Among 11 crystals of space group Cm, one was sought with a minimum optical phonon frequency of 58.9 cm⁻¹, within 3.0 cm⁻¹. The MACE-MPA-0+D3(BJ) calculations, run in MACE 0.3.16, took one candidate at a time. Before the search, the mean atomic mass was on hand for all candidates:

| candidate | mean atomic mass (u) |
|---|---|
| Al8AsP7 | 31.7 |
| Al6GaP7 | 32.0 |
| AlIn7N8 | 58.9 |
| YSc4In2N7 | 42.6 |
| GeSnBi4Te8 | 146.3 |
| Al3Ga3P5N | 38.2 |
| Sn4Se5S3 | 80.5 |
| Ge2AsP | 62.8 |
| Sc3Al4GaN8 | 26.5 |
| Ga4N3Cl3 | 42.7 |
| Hf4Se7S | 108.2 |

Among crystals of space group Cm, a higher mean atomic mass had mostly gone together with a lower minimum optical phonon frequency in earlier results. The search made use of this. Al8AsP7 was calculated first. Its minimum optical phonon frequency came to 94.5 cm⁻¹. Too high, and the search moved to a higher mean atomic mass, choosing Sn4Se5S3 (80.5 u), which gave 54.4 cm⁻¹. Joining the last two results with a straight line suggested a mean atomic mass near 75.0 u. Ge2AsP, at 62.8 u, was the nearest remaining choice and gave 57.6 cm⁻¹. This crystal met the target, and the search ended there.